The task is to find, among 9 crystals that contain selenium, a crystal whose density is 4.49 g/cm³, within 0.10 g/cm³. Each candidate is calculated in turn with PBE as implemented in VASP 6.6.1. The mean atomic mass of each candidate is already known and is listed below.

| candidate | structure | mean atomic mass (u) |
|---|---|---|
| Na2LiGa3Se3S3 | P31c | 49.60 |
| MgMn5Se3S3 | P3m1 | 52.67 |
| GeSnSb2Se5 | Cm | 92.19 |
| PtGeSb2TeSe4 | Cm | 106.08 |
| Hg5PbTe5Se | P3m1 | 160.59 |
| Zr2Pb2Se5S | Amm2 | 102.38 |
| GePSe3 | P2_1/c | 68.10 |
| NaAsTeSe | P3m1 | 76.12 |
| MgZnCd2Se4 | I-4 | 78.80 |

In crystals that contain selenium, as earlier results show, those with a higher mean atomic mass mostly also have a higher density. The search is directed accordingly.

A first calculation for MgMn5Se3S3 yields 3.60 g/cm³. The result lies below the target. Moving to a higher mean atomic mass, we calculate NaAsTeSe (mean atomic mass 76.12 u) and find 3.66 g/cm³. Because this is too low, the search moves to GeSnSb2Se5, a crystal with a higher mean atomic mass of 92.19 u. Its result is 5.35 g/cm³. The last two results define a straight line that reaches the target at a mean atomic mass of about 84.01 u. The nearest candidate still available is MgZnCd2Se4, with 78.80 u, and its result is 4.78 g/cm³. The search ends here without a match for the target of 4.49 g/cm³. The results obtained so far, read alongside the guiding rule, indicate that the wanted crystal should have a mean atomic mass between 76.12 u and 78.80 u. No candidate that remains untried has a mean atomic mass in this interval. Of the crystals computed, MgZnCd2Se4 came closest, with a value of 4.78 g/cm³.